The uniaxial stress of V2O3 (R-3c) should come to −4.63 GPa, within 0.60 GPa. Runs with PBEsol in the unnamed plane-wave code search for the strain along [0001] under uniaxial stress that gives it. Calculations can be done at -2.4, -1.2, +1.2 and +2.4 % and at no other settings.

At +2.4 %, the first run gives 6.86 GPa. The current result is too high. This points to +1.2 %, because more stretching needs more tensile stress, and the run at +1.2 % gives 3.36 GPa. The linear estimate from the last two runs is about −1.5 %, so the next run is at −1.2 %, the nearest setting: −3.20 GPa. The last step went the right way but not far enough, so the next run goes further, to −2.4 %: −6.10 GPa. The results for −2.4 % and −1.2 % lie on either side of the target −4.63 GPa, but neither is within tolerance. The closest is −1.2 % at −3.20 GPa. A straight line between the two results reaches the target at about −1.8 %.